For MoAs2 (C2/m), I searched for the share of Mo replaced by Ta that gives a lattice parameter a of 9.1703 Å, within 0.0030 Å. The runs used PET-OMAD-S in UPET 0.3.1. The settings available to me are 0, 8.33, 16.67 and 25 %, and nothing in between.

Starting at 16.67 %, I got 9.1502 Å. That lies below the target. A second run at 8.33 % was needed to find the direction. It gives 9.1280 Å. Drawing a straight line through the last two points puts the target near 24.2 %. The nearest setting I can use is 25 %. It gives 9.1718 Å. That result meets the target within the tolerance. No further runs are needed.